Among 11 films that contain arsenic, a crystal is sought whose electron affinity lies within 0.05 eV of 4.08 eV. The electron affinity is obtained candidate by candidate from PBEsol calculations in GPAW 26.7.0.

The candidates and their band gaps, as known from earlier calculations, are summarised below.

```
candidate,crystal structure,film,band gap (eV)
BaSrZnAs2(11-20),P3m1,4.4 Å,0.261
Ir2SbAsS2(001),P2_1,11.8 Å,0.392
Al2SbAs(11-20),R3m,8.4 Å,0.813
Ga4InSb2As3(010),Cm,8.4 Å,0.816
MgGeAs2(010),Pna2_1,12.6 Å,1.047
Ga5AsP4(010),Cm,5.8 Å,0.302
Al3SbAs2(11-20),P3m1,4.1 Å,1.694
Ga4As3P(010),Cm,6.0 Å,0.214
Al3InBi3As(010),Cm,11.1 Å,0.342
Al5AsP4(100),Imm2,5.8 Å,0.288
Ga3AlAs4(11-20),P3m1,10.0 Å,1.225
```

Within films that contain arsenic, earlier results suggest that the electron affinity is mostly smaller where the band gap is larger. The candidates are chosen with this in mind. The search started from Ir2SbAsS2(001), for which the calculated electron affinity is 4.60 eV. As the value is too high, the search moved to a larger band gap, taking Al2SbAs(11-20) (0.813 eV). The outcome was 4.29 eV. From a linear estimate through the last two points, a band gap of about 1.098 eV is expected to meet the target. MgGeAs2(010), with 1.047 eV, lies closest, and it gave 4.16 eV. A linear estimate from the last two results suggests a band gap of roughly 1.191 eV. The closest remaining candidate is Ga3AlAs4(11-20), with 1.225 eV, whose calculation yielded 3.99 eV. The search has concluded without a match. On the basis of the results so far and the rule that guided the search, the wanted crystal should have a band gap between 1.047 eV and 1.225 eV, but none of the untried candidates falls in that interval. The closest result was that of MgGeAs2(010), at 4.16 eV.